The question is at which strain along [0001] under uniaxial stress the density of In6SbAs3P2 (P31m) reaches 5.624 g/cm³, within 0.004 g/cm³, and PET-OMAD-S+D3(BJ) calculations in UPET 0.3.1 are used to find it. The calculations can only be done at -3, -2, -1 and 0 %, not at values in between.

The search begins at 0 %, which gives 5.568 g/cm³. The value so far is too low, and since stretching a crystal usually lowers its density, the next setting to try is -1 %, which gives 5.596 g/cm³. Drawing a straight line through the two most recent points puts the target near -2.0 %, so the next run is at -2 %, the closest setting available, and it yields 5.622 g/cm³. That falls within the tolerance, so no further runs are needed.